Runs with r2SCAN in VASP search for the pressure that brings the mean nearest-neighbour distance of TiRu (CsCl type) to 2.637 Å, within 0.002 Å. The available settings are 0, 3, 6 and 9 GPa, and nothing in between can be run.

At 0 GPa, the first result is 2.659 Å.

Because pressure usually brings the atoms closer together, a value that is too high calls for a move toward 6 GPa. There the result is 2.637 Å. Here the search ends, since the result is within the tolerance.